Looking for the right formation energy among crystals that contain boron

Which of 13 crystals that contain boron has a formation energy of −0.869 eV/atom, within 0.050 eV/atom? Calculations with rVV10 in the unnamed code, one candidate at a time, can find out. For every candidate, the mean nearest-neighbour distance is known from previous calculations:

```
candidate	structure	mean nearest-neighbour distance (Å)
BP	P6_3/mmc	1.858
ScGaBN3	Amm2	1.703
BSbN2	Amm2	1.671
InBPN	P-6m2	1.988
Al2B4PN5	Cm	1.556
Al3B5P2N6	P3m1	1.719
GaB3P2N2	Pmm2	1.621
GaInBN3	Amm2	1.699
Al4B4AsN7	Pm	1.605
B6PN5	R32	1.504
AlBN2	Cm	1.631
YAl2B3N6	P-6m2	1.778
InB2P3	Fmm2	1.973
```

Previous results offer a hint for crystals that contain boron: where the mean nearest-neighbour distance is larger, the formation energy is mostly higher too. Starting with BSbN2, the calculation gives 0.286 eV/atom. Since the value is above the target, B6PN5 follows, its mean nearest-neighbour distance of 1.504 Å being smaller. It returns −0.854 eV/atom. That matches the target of −0.869 eV/atom, so this crystal is the one sought.